# Tuning the maximum zone-centre phonon frequency without LO shift of Mg3ZnO4 (Pm-3m) by pressure

At what pressure is the maximum zone-centre phonon frequency without LO shift of Mg3ZnO4 (Pm-3m) equal to 593 cm⁻¹, within 4 cm⁻¹? We answer with PBEsol runs in the unnamed code. The available settings are limited to 0, 5, 10, 15 and 20 GPa.

Start at 0 GPa: the result is 512 cm⁻¹. Result of the first run: too low, at the end of the range. Hence the search continues on the one remaining side, with 10 GPa, which gives 553 cm⁻¹. Drawing a straight line through the last two points puts the target near 19.8 GPa. We run the nearest setting, 20 GPa, and get 593 cm⁻¹. Close enough to 593 cm⁻¹, within the tolerance. Done.